### On the share of Hf replaced by Zr at which HfSi2 (Cmcm) attains a set volume per atom

Sought: the share of Hf replaced by Zr at which the volume per atom of HfSi2 (Cmcm) reaches 16.084 Å³, within 0.020 Å³. This is answered by calculations with PBEsol in the unnamed plane-wave code. Calculations are possible at 0, 25, 50, 75 and 100 % and at no other setting.

A first run at 75 % gives 16.196 Å³. Too high. Since one run does not show which way to go, 100 % is tried next and gives 16.310 Å³. A straight line through the two latest results meets the target at about 50 %. The setting 50 % is taken as nearest and gives 16.085 Å³. The target is reached within the tolerance, and the search is stopped.

A summary of every run is given below, in the order of execution.

```
share replaced (%)  volume per atom (Å³)
75                                16.196
100                               16.310
50                                16.085
```